# Which of the crystals that contain calcium reaches the target minimum direct gap

The target is a minimum direct gap of 10.450 eV, within 0.100 eV, among 8 crystals that contain calcium. We evaluate the candidates singly with TASK in VASP. The structures come from a prior relaxation with HSE06. The following table lists the mean atomic mass, known beforehand for every candidate.

<table>
<tr><th>candidate</th><th>structure</th><th>mean atomic mass (u)</th></tr>
<tr><td>CaNbNO2</td><td>P4mm</td><td>35.8</td></tr>
<tr><td>Ca2GeO4</td><td>I4/mmm</td><td>31.0</td></tr>
<tr><td>CaF2</td><td>fluorite</td><td>26.0</td></tr>
<tr><td>BaCaTi2O6</td><td>Pmm2</td><td>36.9</td></tr>
<tr><td>CaAg2S2</td><td>P-3m1</td><td>64.0</td></tr>
<tr><td>Ca6SeS5</td><td>P-62m</td><td>40.0</td></tr>
<tr><td>CaInAgSe3</td><td>Cm</td><td>83.3</td></tr>
<tr><td>CaAl4As4Se</td><td>R3m</td><td>52.7</td></tr>
</table>

Among crystals that contain calcium, a higher mean atomic mass mostly goes with a smaller minimum direct gap, according to earlier results. The search uses this to pick the next candidate.

We begin with CaAg2S2, which gives 1.978 eV. Too low. The next candidate, CaF2, has a lower mean atomic mass (26.0 u) and yields 10.465 eV. The search therefore ends with this crystal after two runs.